I wanted to find the biaxial strain in the (0001) plane at which ZrMoN2 (P-6m2) had a Fermi velocity of 2.289 ×10⁵ m/s, to within 0.003 ×10⁵ m/s, and ran PBEsol calculations in VASP to find it. The calculations could only be run at 0, +1, +2 and +3 %.

My first run was at 0 %. It gave 2.412 ×10⁵ m/s.

The result from the first run, made at an end setting, was too high. Because no setting existed past that end, the search could only continue in one direction, and +1 % gave 2.323 ×10⁵ m/s.

The last step had gone the right way but not far enough, so the next run was at +3 %, further on. It gave 2.283 ×10⁵ m/s.

Between +1 % and +3 % the result crossed the target, so I picked +2 % in that range. The result was 2.291 ×10⁵ m/s.

That was within the tolerance of the target, so the search stopped there.